The task is to find, among 9 crystals of space group P3m1, a crystal whose band gap is 0.5 eV, to within 0.1 eV. Each candidate is calculated in turn with revPBE+D3(BJ) in GPAW. These calculations start from structures that had been relaxed with PBE+D3(BJ), not with the method used for the values themselves.

We start from the mean atomic mass, which is known for all candidates. It is listed here:

| candidate | mean atomic mass (u) |
|---|---|
| Al3B5Sb8 | 69.3 |
| In2SeS | 85.2 |
| AgAuBr2 | 116.2 |
| Ga2In2SeS3 | 68.0 |
| GaIn3Se3S | 85.4 |
| BiSb2S3 | 91.4 |
| BiSb2Se3 | 114.9 |
| Sn2SeS3 | 68.8 |
| In3B5Sb8 | 85.8 |

Earlier results for crystals of space group P3m1 show that those with a higher mean atomic mass mostly have a smaller band gap, and this guides the choice of candidates.

Our first choice is In3B5Sb8, and its band gap turns out to be 0.0 eV. That is too low, so the next candidate should have a lower mean atomic mass: Ga2In2SeS3, at 68.0 u. It gives 0.9 eV. This is above the target. A higher mean atomic mass should help. GaIn3Se3S has a mean atomic mass of 85.4 u, and its result is 0.5 eV. This crystal therefore meets the target, and the search stops after three runs.